We search for the biaxial strain in the (0001) plane that brings the volume per atom of SiO2 (P3_121) to 12.65 Å³ within 0.06 Å³, using non-SCC DFTB in DFTB+. Runs are available at -1.5, 0, +1.5 and +3 % and at no other setting.

We start at +3 % and obtain 13.05 Å³. With the value too high, the study turns to the side that the physics favours, because stretching a crystal usually gives it more volume. It runs 0 % and obtains 12.29 Å³. The last two runs define a straight line that hits the target at about +1.4 %. We calculate at the nearest available setting, +1.5 %, which gives 12.67 Å³. This is within the tolerance, so the search ends.